At which strain along [001] under uniaxial stress does the mean nearest-neighbour distance of Ce2Al2SiGe (Imm2) come to 2.682 Å, within 0.002 Å? The question is addressed by calculations with PBE, carried out in GPAW 26.7.0. Because the runs were restricted to -2, -1, 0, +1 and +2 %, intermediate settings are not considered here.

The search begins at 0 %, where the result is 2.696 Å. As the result is too high and stretching a crystal usually moves its atoms apart, the search moves to −2 %. That run gives 2.670 Å. A linear estimate based on the last two results gives about −1.1 %. At −1 %, the nearest available setting, the value is 2.683 Å. That value is acceptable, and the search is complete.